Target: a lattice parameter a of 6.744 Å for Zn2HgSn (F-43m), to within 0.006 Å, by varying the pressure. Calculations were done with PBEsol in VASP. Only 0, 1, 2, 3 and 4 GPa can be used as settings for the runs.

At 1 GPa the result is 6.835 Å.
The current value is too high. As pressure usually shortens the lattice parameters, 3 GPa is the sensible next step, and it gives 6.771 Å.
The last two points, joined by a straight line, meet the target at about 3.8 GPa. We used 4 GPa, the nearest setting, which gives 6.743 Å.
That meets the tolerance, and the search finishes after three runs.